Calculations with PET-MAD-S 1.6 in UPET are used to search 15 crystals that contain germanium. The target is a transverse speed of sound of 3.285 km/s, with a tolerance of 0.100 km/s. One candidate is calculated at a time.

Each candidate's mean nearest-neighbour distance is available from earlier calculations. These values appear in the table that follows.

| candidate | structure | mean nearest-neighbour distance (Å) |
|---|---|---|
| Mg2SiGeN4 | Pc | 1.8409 |
| V2Si3Ge | Amm2 | 2.5572 |
| Li2MoGeSe6 | R-3 | 2.5272 |
| Ti2NbSi2Ge | P2/m | 2.5825 |
| Si6Ge5C | P31m | 2.1839 |
| ZrSi3GeSnN8 | R3m | 1.9101 |
| Hf2GeN4 | I-42d | 1.9177 |
| TiPtGe2 | Pmn2_1 | 2.5655 |
| BeGeAs2 | I-42d | 2.3058 |
| Si4GeSn | Imm2 | 2.4255 |
| Si5Ge | P3m1 | 2.3611 |
| ThGeSe | I4/mmm | 2.9931 |
| TlAgGeF6 | F-43m | 2.0088 |
| Zr3Ge3N8 | R-3m | 2.0499 |
| GeTe | R3m | 2.8266 |

We draw on earlier results for crystals that contain germanium. In these, a larger mean nearest-neighbour distance usually comes with a lower transverse speed of sound. The search is guided accordingly.

First, TlAgGeF6 is calculated. Its transverse speed of sound is 1.381 km/s. The result lies below the target. We therefore turn to a crystal with a smaller mean nearest-neighbour distance: Mg2SiGeN4, at 1.8409 Å. Its value is 5.155 km/s. A straight line through the two latest results suggests a mean nearest-neighbour distance of about 1.9241 Å. Since Hf2GeN4 lies nearest, at 1.9177 Å, it is calculated next. The value is 3.300 km/s. The search is complete after three runs. This is the crystal sought.